# Volume per atom of AlBP2 (R3m) as a function of strain along [11-20] under uniaxial stress

The volume per atom of AlBP2 (R3m) was to be brought to 15.969 Å³, within 0.020 Å³, by choice of the strain along [11-20] under uniaxial stress. The runs used PBEsol in GPAW 26.7.0. Only the settings -2, -1, 0, +1 and +2 % were available for the runs.

The first run, at 0 %, gave 15.864 Å³.

With the value so far too low, the search moved to the side indicated by the physics, because stretching a crystal usually gives it more volume. The run at +2 % gave 16.061 Å³.

A linear estimate from the last two runs put the target at about +1.1 %. The run was made at +1 %, the nearest available, and gave 15.964 Å³.

The result fell within the tolerance, and no further runs were needed.

All runs described above are listed below in the order in which they were made.

```
strain (%)  volume per atom (Å³)
0                         15.864
2                         16.061
1                         15.964
```